The aim here is to find the biaxial strain in the (0001) plane at which InAlN2 (R3m) has a volume per atom of 13.49 Å³, give or take 0.06 Å³. Each run uses PBEsol in VASP. Runs can be done only at -3, -1.5, 0, +1.5 and +3 %, and at no other settings.

Run one is at -1.5 % and comes out at 12.61 Å³. The value so far is too low. Since stretching a crystal usually gives it more volume, the next run uses +1.5 %, which gives 13.18 Å³. Using a straight line through the two latest runs, the estimate is about +3.1 %. The nearest setting available is +3 %. Result: 13.47 Å³. Close enough to 13.49 Å³, so no further runs are needed.